### Finding the biaxial strain in the (110) plane that gives ScVO4 (I4_1/amd) a target density

I wanted to find the biaxial strain in the (110) plane at which ScVO4 (I4_1/amd) has a density of 3.716 g/cm³, give or take 0.009 g/cm³, and used PBEsol in Quantum ESPRESSO to get there. I can only run the calculations at -3, -1.5, 0, +1.5 and +3 %, so the answer has to come from one of those settings.

At 0 % the first calculation gives 3.810 g/cm³.

So far the value is too high. We know that stretching a crystal usually lowers its density, so the next setting I tried was +3 %. It gave 3.722 g/cm³. Since this is within the tolerance, I ended the search here.